## Locating the biaxial strain in the (001) plane at which TiNiSi2 (P4/mmm) reached the desired volume per atom

In this section, the biaxial strain in the (001) plane was sought at which the volume per atom of TiNiSi2 (P4/mmm) reached 12.650 Å³ to within 0.040 Å³. The runs were made with PBEsol in VASP. No settings other than -3, -1.5, 0, +1.5 and +3 % could be used for the runs.

Starting at -1.5 %, the calculation gave 12.214 Å³. So far the result had been too low. It is known that stretching a crystal usually gives it more volume. The search therefore moved to 0 %, and this gave 12.431 Å³.

A straight line through the last two runs reached the target at about +1.5 %. The nearest available setting was +1.5 %, which gave 12.642 Å³. With this value inside the tolerance, the search was complete after three runs.